Among 9 crystals with the rock-salt structure, we look for one whose Young's modulus lies within 10.00 GPa of 359.90 GPa. The calculations use tblite 0.8.0 at the GFN1-xTB level, one candidate at a time.

Each candidate's mean nearest-neighbour distance has already been calculated. The values are summarised in the table below.

```
candidate,mean nearest-neighbour distance (Å)
TiC,2.140
SiGe,2.639
AgCl,2.790
AgBr,2.929
BAs,2.257
VC,2.061
CuCl,2.558
BN,1.761
BeSe,2.466
```

The search draws on a trend seen in earlier results for crystals with the rock-salt structure, where a larger mean nearest-neighbour distance mostly comes with a lower Young's modulus. First, BN is calculated, giving 689.24 GPa. Too high. The next choice is BAs, whose mean nearest-neighbour distance of 2.257 Å is larger, and it yields 210.79 GPa. A straight line through the last two results puts the target at a mean nearest-neighbour distance of about 2.102 Å. Of the remaining candidates, TiC comes closest (2.140 Å), and it gives 360.09 GPa. This is the crystal the search was looking for, so it ends here.